## Search over thickness of a film with (100) faces for a target electron affinity of GeO2 (rutile)

The electron affinity of GeO2 (rutile) should reach 5.940 eV within 0.020 eV. The thickness of a film with (100) faces is varied to find the point. Method: PBEsol+D3(BJ), program: GPAW 26.7.0. Before these calculations, the geometries were relaxed with r2SCAN. The choice is limited to 4.4, 6.6, 8.9 and 11.1 Å. Runs at other settings are not possible.

First setting 4.4 Å. The value comes out as 5.748 eV. Run one was at an extreme setting. The value was below the target. Only one direction is left to search. 8.9 Å was tried next. Result: 6.077 eV. Since the target is between the values at 4.4 Å and 8.9 Å, the run goes to 6.6 Å. It gives 5.941 eV. The value is within the tolerance. The target was 5.940 eV. Runs made: three runs.